### Solving for shear strain between [110] and [001] at a prescribed mean nearest-neighbour distance of Ba4Zr2SnPbO12 (I4/mmm)

Target: a mean nearest-neighbour distance of 2.2827 Å within 0.0005 Å for Ba4Zr2SnPbO12 (I4/mmm). Variable: shear strain between [110] and [001]. Calculations: SevenNet-l3i5, SevenNet. Restriction: the setting is limited to 0, +1.12, +2.25 and +3.38 %.

At 0 %, the first run gives 2.2866 Å. Since the first run already sat at an end of the range and came out too high, every remaining candidate lies on one side of it. Next: +1.12 %. Result: 2.2830 Å. This is close enough to the target, and the search ends here after two runs.